### A wanted Young's modulus within a set of crystals of space group Cm that contain oxygen

We have 10 crystals of space group Cm that contain oxygen and want one with a Young's modulus of 176.59 GPa, give or take 4.00 GPa. The Young's modulus is calculated with SevenNet-0+D3(BJ), using SevenNet, for one crystal at a time. Before starting, it helps to look at what is already known. The mean nearest-neighbour distance of each candidate has been calculated before and is given below.

```
candidate    mean nearest-neighbour distance (Å)
ZnBe5O6                                   1.6597
SrHfTaNbO8                                1.9782
AlInO3                                    1.9021
Zn3CdO4                                   2.0133
Si4SN4O                                   1.7367
Sc2TiSiO7                                 1.7827
Mg2ZrTi3O10                               1.9222
Ge4SN4O                                   1.8535
TaIn2SbO8                                 2.0035
Y2SiGeO7                                  1.7895
```

The search is guided by a trend seen in earlier results for crystals of space group Cm that contain oxygen, where a larger mean nearest-neighbour distance mostly goes with a lower Young's modulus.

For Ge4SN4O, our first candidate, the calculation gives 112.25 GPa. Since we are below the target, we move to a smaller mean nearest-neighbour distance. The candidate is ZnBe5O6 (1.6597 Å), and it gives 271.22 GPa. A straight line through the last two results puts the target at a mean nearest-neighbour distance of about 1.7751 Å. Of the candidates left, Sc2TiSiO7 comes nearest, with 1.7827 Å, and it gives 141.38 GPa. Fitting a straight line through the last two points, we aim for a mean nearest-neighbour distance of about 1.7493 Å. That leads us to Si4SN4O (1.7367 Å), which gives 185.22 GPa. After four runs, the search ends without a match. The results so far, together with the rule that guided the search, place the wanted crystal at a mean nearest-neighbour distance between 1.7367 Å and 1.7827 Å, but none of the untried candidates falls in that range. The closest result was that of Si4SN4O, at 185.22 GPa.